At which strain along [100] under uniaxial stress does the mean nearest-neighbour distance of HfTiNb2O8 (Pm) reach 2.0028 Å, within 0.0004 Å? We answer this with PBEsol calculations in VASP. We can run calculations only at -2.4, -1.2, 0, +1.2 and +2.4 %.

A first run at 0 % returns 1.9978 Å. The value so far is too low. Since stretching a crystal usually moves its atoms apart, the search moves to +1.2 %, which gives 2.0002 Å. A linear estimate from the last two runs puts the target near +2.5 %. We run at +2.4 %, the closest available setting, and obtain 2.0029 Å. The search ends at +2.4 % with 2.0029 Å, close enough to 2.0028 Å, after three runs.

The runs described above appear below in the order in which they were carried out.

\begin{tabular}{lr}
\hline
strain (\%) & mean nearest-neighbour distance (Å) \\
\hline
0 & 1.9978 \\
1.2 & 2.0002 \\
2.4 & 2.0029 \\
\hline
\end{tabular}